For Hf3NbO8 (P-4m2), the biaxial strain in the (001) plane was sought at which the strain normal to the plane equalled -0.852 % to within 0.100 %. The strain normal to the plane was calculated with PBE using the unnamed code. No settings other than -2, -1, +1 and +2 % could be used for the runs.

The initial setting was -1 %, for which 0.528 % was obtained. The current value was too high, and because a crystal that is stretched in a plane usually gets thinner across it, the search turned to the side this implied. At +2 % the result was -0.852 %. This met the target of -0.852 % within the tolerance, and no further runs were made.